For ZrTi2PdSi4 (Pm), the density should come to 5.36 g/cm³, within 0.01 g/cm³, and the task is to find the biaxial strain in the (010) plane that does this. Calculations are made with r2SCAN in VASP. Runs are possible only at the following settings: 0, +0.8, +1.6 and +2.4 %.

Starting at 0 %, the calculation gives 5.41 g/cm³.
The value so far is too high. Since stretching a crystal usually lowers its density, the next run moves to +1.6 %, which gives 5.31 g/cm³.
Linearly, the last two runs point to about +0.80 %. The run at +0.8 %, as close as the settings allow, gives 5.36 g/cm³.
The result is within the tolerance, so no further runs are needed. The search took three runs in total.